Our question concerns SrS (rock salt): which pressure yields a mean nearest-neighbour distance of 2.964 Å within 0.005 Å? We proceed by running LDA calculations in SIESTA. Calculations are available only at 0, 2, 4, 6 and 8 GPa, so the answer has to be one of these settings.

We begin at 6 GPa and obtain 2.880 Å. 4 GPa is the next choice: the value is too low, and pressure usually brings the atoms closer together. It yields 2.904 Å.

From a straight line through the two latest points, the target should lie at roughly -1.0 GPa. A run at 0 GPa, the nearest setting to this, yields 2.963 Å. The result is therefore acceptable and no further runs are needed.